## Tuning the electron affinity of SiGe (zinc blende) through the thickness of a hydrogen-capped film with (110) faces

To find the thickness of a hydrogen-capped film with (110) faces at which SiGe (zinc blende) has an electron affinity of 3.60 eV, within 0.02 eV, a series of PBEsol calculations was run in GPAW. Only the settings 5.9, 9.8, 13.8 and 17.7 Å were available for the runs.

A first calculation at 9.8 Å returns 3.51 eV.

To learn which way the value moves, a second run is made at 13.8 Å, since the result so far is too low. This run gives 3.61 eV.

Since this falls within the tolerance, the search is finished.